Calculations with r2SCAN, carried out in VASP, were used to determine the pressure at which the mean nearest-neighbour distance of SrTiAl2O6 (R32) equals 1.9018 Å within 0.0005 Å. The search is restricted to the computed settings, namely 0, 2.5, 5 and 7.5 GPa.

The search begins at 7.5 GPa, where the result is 1.8989 Å.
As pressure usually brings the atoms closer together, and the value obtained so far was too low, the search continued with 5 GPa. The result was 1.9021 Å.
The result is close enough to 1.9018 Å, so no further runs are needed. The search took two runs.